### Finding the biaxial strain in the (100) plane that sets the volume per atom of Ge2SiN4 (I-42d)

At which biaxial strain in the (100) plane does the volume per atom of Ge2SiN4 (I-42d) reach 10.64 Å³, within 0.01 Å³? We answer this with PBEsol calculations in Quantum ESPRESSO 7.5. We can only run the calculations at -2.25, -1.5, -0.75 and 0 %.

We start at 0 %. The result is 10.72 Å³. The current value is too high, and stretching a crystal usually gives it more volume. We therefore try -1.5 % and get 10.58 Å³.

From the last two runs, a straight line hits the target at roughly -0.86 %. At -0.75 %, the closest setting, the result is 10.65 Å³. That matches 10.64 Å³ within the tolerance, and the search is done.